# Setting the minimum direct gap of ZrTiO4 (P2/c) by thickness of a film with (001) faces

This search determines the thickness of a film with (001) faces that brings the minimum direct gap of ZrTiO4 (P2/c) to 2.22 eV (tolerance 0.02 eV). Each run is a PBEsol calculation in VASP 6.6.1. Runs are available only at 5.1, 7.6, 10.2 and 12.7 Å.

A first calculation at 7.6 Å yields 2.43 eV.
Since the result lies above the target and the direction of change is not yet known, a second run follows at 10.2 Å: 2.29 eV.
The last step went the right way but not far enough, so the next run is at 12.7 Å. It gives 2.23 eV.
The value falls inside the tolerance, and the search ends here.